Biaxial strain in the (0001) plane as a control on the strain normal to the plane of Si7Sn (R3m)

The study seeks the biaxial strain in the (0001) plane at which Si7Sn (R3m) has a strain normal to the plane of -0.743 %, within 0.090 %. We run GFN1-xTB in tblite to find it. Runs are available at -2, -1, +1 and +2 % and at no other setting.

At +2 %, the first calculation yields -1.009 %.

It is known that a crystal that is stretched in a plane usually gets thinner across it. As the present result is too low, the search continues with +1 % and finds -0.543 %. No available setting meets the tolerance. The neighbouring settings +1 % and +2 % bracket the target of -0.743 %, yet both miss it. Of the two, +1 % comes closest at -0.543 %. Linear interpolation places the target at about +1.4 %.